The aim is to find the strain along [001] under uniaxial stress that brings the uniaxial stress of KLaRu2O6 (P4/mmm) to -2.26 GPa within 0.40 GPa, using PBE calculations performed in VASP. The available runs are restricted to the settings -2.4, -1.2, +1.2 and +2.4 %.

Starting at -2.4 %, the calculation returns -5.36 GPa.

The last value was too low. Because more stretching needs more tensile stress, the search continued at -1.2 %, where the value is -2.13 GPa. The result agrees with the target of -2.26 GPa within the tolerance, so no further run is needed.